Let me now determine at which biaxial strain in the (10-10) plane the strain normal to the plane of CuCSN (P6_3mc) equals 1.2 % to within 0.1 %. I calculate it with optPBE-vdW, running VASP. Runs are possible at -1, -0.5, +0.5 and +1 %, and at no other settings.

At -0.5 % I obtain 0.6 %. The current result is too low. I use the fact that a crystal that is stretched in a plane usually gets thinner across it, so -1 % is the natural next step. It gives 1.2 %. That meets the target 1.2 % within the tolerance, and I stop.